This part of the data set looks for a crystal among 8 crystals of space group Pm whose mean nearest-neighbour distance is 1.92 Å, to within 0.02 Å. Candidates are calculated one after the other with MACE-MPA-0 in MACE 0.3.16. The table below gives the mean atomic mass of each candidate, which was already known before the search began.

```
candidate,mean atomic mass (u)
Ni3PtSiGe3,77
Al4CoNi3,43
Si7Pb,50
TiNi2PdGe4,70
ScAl3N4,23
MgCu7O8,37
NiPtSiGe,89
CrCoNi2B4,34
```

Earlier results for crystals of space group Pm show that those with a higher mean atomic mass mostly have a larger mean nearest-neighbour distance, and this guided the choice of candidates.

For CrCoNi2B4, the first crystal tried, the result is 1.96 Å.

Since the value lies above the target, the search moves to a lower mean atomic mass and takes ScAl3N4 (23 u), which yields 1.92 Å.

This crystal is the one that was looked for, and the search stopped here.